Among 13 crystals of space group P3m1, a crystal is sought whose longitudinal speed of sound equals 4.169 km/s to within 0.100 km/s. Candidates are calculated one after the other with PBE in GPAW.

Prior to the search, the mean atomic mass of each candidate is known. These values are given below.

| candidate | mean atomic mass (u) |
|---|---|
| Cd2TeSe | 108 |
| GaAlSb2 | 85 |
| ZnCd2Te2Se | 104 |
| BeCd2Te2Se | 95 |
| Li3LaSeC | 42 |
| ZrWC | 96 |
| Cd2HgS3 | 87 |
| MgZnBeTe3 | 80 |
| ScInN2 | 47 |
| SnPb2SeS2 | 113 |
| Zn2CdHgS4 | 72 |
| ScAlN2 | 25 |
| Si7Ge5 | 47 |

For crystals of space group P3m1, earlier results indicate that the longitudinal speed of sound is mostly lower where the mean atomic mass is higher. The choice of the next candidate follows this.

Starting with Li3LaSeC, the calculation gives a longitudinal speed of sound of 4.874 km/s.

With the value too high, ScInN2 is chosen next for its higher mean atomic mass of 47 u. Its result is 6.175 km/s.

Contrary to expectation from the rule of thumb, the result for ScInN2 moved away from the target. The mean atomic mass is thus only a partial guide, and the search goes on. As the value exceeds the target, the next candidate is chosen with a higher mean atomic mass. This is MgZnBeTe3 (80 u), which yields 3.875 km/s.

A straight line through the last two results puts the target at a mean atomic mass of about 76 u. Of those left, Zn2CdHgS4 comes nearest (72 u), and it gives 4.145 km/s.

The result matches the target of 4.169 km/s, so this is the crystal that was looked for.